This search targets a minimum direct gap of 1.627 eV (within 0.005 eV) for InAlN2 (Pna2_1) by varying the thickness of a film with (010) faces. All runs use r2SCAN in VASP. Calculations were feasible at 6.6, 10, 13.3 and 16.6 Å and at no other setting.

The initial run at 16.6 Å gives a value of 1.737 eV. I began at an extreme of the setting range and obtained a value above the target. That left settings on one side only, and I continued with 10 Å, which yielded 1.637 eV.

Moving on in the same direction to 6.6 Å, since the last step fell short, I find 1.625 eV. This is close enough to 1.627 eV to meet the tolerance, and I stopped there.